The goal is to find the strain along [1-100] under uniaxial stress that gives ZrHf2S6 (P-3m1) a volume per atom of 22.374 Å³, within 0.020 Å³. Calculations with r2SCAN+D3(BJ) in the unnamed code are used for this. The set of possible settings is -0.75, 0, +0.75 and +1.5 %, and no others can be run.

The first run, at +0.75 %, gives 22.585 Å³. So far the result is too high. Since stretching a crystal usually gives it more volume, the next setting should be 0 %. The run with 0 % gives 22.477 Å³. I drew a straight line through the last two results. It meets the target at about −0.72 %. The nearest setting is −0.75 %, which gives 22.368 Å³. This is within the tolerance. The search is complete.